Question: for which biaxial strain in the (001) plane is the band gap of AlB5P3N3 (Cm) equal to 0.343 eV, within 0.020 eV? I settle it with calculations at the PBE+D3(BJ) level in Quantum ESPRESSO. The settings available to me are -2.4, -1.6, -0.8 and 0 %, and nothing in between.

My first calculation is at 0 %, and the result is 0.450 eV.
Starting from the extreme setting gave a value that is too high, so I move inward to -1.6 %. The result is 0.255 eV.
The straight line through the last two runs crosses the target at about -0.88 %. I therefore calculate at -0.8 %, the nearest setting, which yields 0.355 eV.
The result lies within the tolerance, and I end the search.